10 crystals that contain silicon are candidates. Goal: band gap 5.548 eV within 0.200 eV. The band gap of each is computed in turn with PBE+D3(BJ) in CP2K 2026.2. Geometry relaxation was done separately, with PBEsol.

Candidates, with mean atomic mass as already known:

| candidate | structure | mean atomic mass (u) |
|---|---|---|
| SiO2 | P6_222 | 20.0 |
| BaSi2 | P6/mmm | 64.5 |
| Si2SnSe8C | P3m1 | 68.2 |
| SiO2 | Cmce | 20.0 |
| Si4Ge2SnC3 | P3m1 | 41.2 |
| MgSiO3 | Pnma | 20.1 |
| SiSn3O8 | Cmmm | 42.7 |
| SiGe5N8 | Pm | 35.9 |
| SiGe2SnO8 | C2/m | 35.0 |
| Si2GeC | R3m | 35.2 |

The choice relies on earlier results for crystals that contain silicon: where the mean atomic mass is higher, the band gap is mostly smaller. Si2GeC is calculated first: 0.000 eV. The value is too low. SiO2 (P6_222), with a lower mean atomic mass of 20.0 u, comes next and gives 5.643 eV. This crystal is the one sought. Search complete.